We seek the pressure at which Al2Ga3Sb2As3 (I-4m2) attains a volume per atom of 24.501 Å³ to within 0.100 Å³, determining it through PBEsol calculations in SIESTA. It should be kept in mind that the available settings are limited to 0, 1.5, 3 and 6 GPa.

The opening run is made at 0 GPa and returns 25.642 Å³.

The result so far was too high, and since pressure lowers the volume per atom, the next run used 3 GPa, which gave 24.533 Å³.

As this result falls within the tolerance around the target of 24.501 Å³, the search stopped at this point.